## Pressure and the elastic constant C33 of MgH2O2 (P-3m1)

This search determines the pressure that brings the elastic constant C33 of MgH2O2 (P-3m1) to 143.1 GPa (tolerance 3.0 GPa). Each run is a PBE+D3(BJ) calculation in Quantum ESPRESSO. Runs are available only at 0, 1.5, 3 and 6 GPa.

A first calculation at 0 GPa yields 76.8 GPa. The starting run, at the edge of the range, returned a value below the target. This leaves settings on a single side. The run with 1.5 GPa follows and yields 96.4 GPa.

A linear estimate from the last two runs puts the target near 5.1 GPa. The closest setting available is 6 GPa, and it yields 144.3 GPa. The search is complete after three runs, since this value is within the tolerance.

The complete set of runs, in the order they were made, appears in the table below.

| pressure (GPa) | C33 (GPa) |
|---|---|
| 0 | 76.8 |
| 1.5 | 96.4 |
| 6 | 144.3 |